The task is to find the biaxial strain in its plane at which InSe (single layer) has a film height of 5.403 Å. A result within 0.006 Å counts. We use PBE in GPAW 26.7.0. The answer must come from the settings we can actually run. Those are -1.5, -0.75, 0, +0.75 and +1.5 %, and only those.

We begin with a run at 0 %. It returns 5.375 Å. The result lies below the target. One run gives no direction, so we test -0.75 %. That gives 5.405 Å. That does it. The setting -0.75 % gives 5.405 Å, which meets the target of 5.403 Å, after two runs.